### Adjusting share of Cs replaced by Rb to reach a target density in CsH (rock salt)

For CsH (rock salt), the question is which share of Cs replaced by Rb gives a density of 3.22 g/cm³, with a tolerance of 0.04 g/cm³. The runs use PET-OMAD-S in UPET. Calculations are available only at 0, 25, 50, 75 and 100 %.

A first run at 0 % yields 3.64 g/cm³. At the first setting, which lies at the edge of the range, the value was too high. The search continues on the only side left, with 25 %, and the result is 3.44 g/cm³. Drawing a straight line through the last two results puts the target near 52 %. The run is made at 50 %, the nearest available setting, and gives 3.21 g/cm³. The result is within the tolerance, and with that the search is complete after three runs.